This search finds the pressure for which the volume per atom of Ti2MoN3 (P-3m1) equals 9.32 Å³ within 0.03 Å³. Calculations: PBEsol, VASP. We can only run the calculations at 0, 5, 10 and 20 GPa.

We start at 10 GPa. The result is 9.20 Å³. The value so far is too low. Since pressure lowers the volume per atom, the next setting is 0 GPa. It gives 9.47 Å³. From the last two runs, a straight line hits the target at roughly 5.6 GPa. At 5 GPa, the closest setting, the result is 9.33 Å³. The result meets the tolerance. We stop here.